The target is a mean nearest-neighbour distance of 1.887 Å for MgZnAl4O8 (F-43m), with a tolerance of 0.001 Å. The setting varied is the strain along [001] under uniaxial stress. Each run uses rigid-ion Morse in LAMMPS. Calculations are available only at -3, -2, -1 and 0 %.

Run 1 is at 0 % and gives 1.915 Å. A result that is too high calls for a change of setting. The change is chosen because stretching a crystal usually moves its atoms apart. -1 % is taken next. It yields 1.905 Å. The last two runs define a straight line. It meets the target at about -2.8 %. The next run is at -3 %, the nearest available setting, and gives 1.887 Å. The result matches the target of 1.887 Å within the tolerance. No further run is needed.